Looking through crystals of space group Fm-3m that contain magnesium for the right transverse speed of sound

We had 11 crystals of space group Fm-3m that contain magnesium and wanted one with a transverse speed of sound of 2.724 km/s, give or take 0.080 km/s. Each candidate took its own MACE-MPA-0 calculation in MACE, one after the other.

This was the mean atomic mass we already knew for each candidate:

```
candidate  mean atomic mass (u)
SrMgTi2O6                 30.37
Mg6MnO8                   21.92
Mg2Sc6N                   36.93
Mg7Hf                     43.58
Mg7V                      27.63
Mg2Sc6O                   37.15
MgMoPb2O6                 63.06
Mg7Ti                     27.25
PrMg3                     53.46
Mg7Nb                     32.88
Li6MgCl8                  23.30
```

The choice was guided by earlier results for crystals of space group Fm-3m that contain magnesium, where those with a higher mean atomic mass mostly had a lower transverse speed of sound.

We picked Mg6MnO8 to start with, and it came out at 5.083 km/s.

Since the result was above the target, we moved to a higher mean atomic mass and took MgMoPb2O6 (63.06 u), which gave 2.678 km/s.

This was the crystal we wanted, so we stopped there.